A search of crystals of three elements for a specified effective hole mass

The task was to identify which of 12 crystals of three elements has an effective hole mass of 1.796 mₑ within 0.080 mₑ. The effective hole mass was computed successively for individual candidates with PBE in CP2K. Earlier calculations provide the minimum direct gap for all candidates, as summarised below.

```
candidate	structure	minimum direct gap (eV)
BaPbO2	P4/mmm	0.67
Ba2SeI2	Ibam	2.59
AlInP2	Pmn2_1	1.43
CaZn5O6	P-4m2	1.02
YGaN2	Cm	1.86
Zn5HgS6	P3m1	0.85
Al3GaSb4	P3m1	0.38
ZrGe3O8	Pm	3.16
MgTiO3	R3c	3.60
La2ZnO4	Cmce	2.13
CdPb5Te6	C2/m	0.94
VInC2	P6_3mc	0.67
```

Earlier results for crystals of three elements show that those with a larger minimum direct gap mostly have a larger effective hole mass. This trend was used to guide the choice among the candidates.

For VInC2, the first candidate, the calculation yields 0.446 mₑ.

As the result falls short of the target, we turned to a crystal with a larger minimum direct gap, namely AlInP2 (1.43 eV), which yields 0.290 mₑ.

Contrary to the rule of thumb, the result for AlInP2 moved away from the target, indicating that the minimum direct gap is not the only factor. To raise the result, we selected a crystal with a larger minimum direct gap: La2ZnO4, at 2.13 eV. Its calculation yields 0.749 mₑ.

Since the result is too low, Ba2SeI2, whose minimum direct gap is larger at 2.59 eV, was calculated next, giving 1.816 mₑ.

The result lies within the tolerance, and this crystal is therefore the one sought.